# Tuning the minimum direct gap of InAgO2 (R-3m) by biaxial strain in the (10-10) plane

This entry tracks a search for the biaxial strain in the (10-10) plane that brings the minimum direct gap of InAgO2 (R-3m) to 1.139 eV, within 0.020 eV, using LDA calculations in VASP 6.6.1. Structures were relaxed with PBEsol first, and the properties were then calculated on those fixed structures with a different method. Calculations are available only at the following settings: -3.6, -2.4, -1.2 and 0 %.

At -3.6 %, the starting point, the result is 1.259 eV. The first run sat at one end of the available settings and its value came out too high. That leaves only the settings on one side, so the next run uses -2.4 %, which gives 1.177 eV.

The change went the right way but too little. Pushing on to -1.2 % gives 1.098 eV. Here the available settings are simply too coarse. The target of 1.139 eV falls between neighbouring settings -2.4 % and -1.2 %, and neither result is within the tolerance. Interpolating in a straight line gives about -1.8 %. The closest actual result is 1.177 eV, for -2.4 %.